At which pressure does the lattice parameter b of AlB5P6 (Amm2) reach 3.2621 Å, within 0.0009 Å? I answered this with PBE+D3(BJ) calculations in the unnamed plane-wave code. Runs are possible at 0, 0.5, 1 and 2 GPa and at no other settings.

The first run, at 0 GPa, gives 3.2803 Å.

The result so far is too high. Since pressure usually shortens the lattice parameters, I moved to 1 GPa, which gives 3.2706 Å.

From a linear estimate over the last two runs, the target should be near 1.88 GPa. The nearest setting I can use is 2 GPa: 3.2617 Å.

That is within the tolerance, so the search ends here.